Biaxial strain in the (0001) plane required for a given density in Ga4Tl4Se5S3 (P3m1)

Calculations (PBE+D3(BJ), Quantum ESPRESSO 7.5) are used to find at which biaxial strain in the (0001) plane the density of Ga4Tl4Se5S3 (P3m1) equals 6.12 g/cm³, to within 0.02 g/cm³. The available settings are limited to -2, -1, 0, +1 and +2 %.

A first run at 0 % gives 6.27 g/cm³. Because stretching a crystal usually lowers its density, and the value obtained so far is too high, the search was moved to +1 %. This run gave 6.21 g/cm³. A straight line through the last two runs reaches the target at about +2.5 %. The nearest available setting, +2 %, gives 6.13 g/cm³. This meets the target of 6.12 g/cm³ within the tolerance. No further runs were made.

The table below lists each run described above, in the sequence in which it was made.

| strain (%) | density (g/cm³) |
|---|---|
| 0 | 6.27 |
| 1 | 6.21 |
| 2 | 6.13 |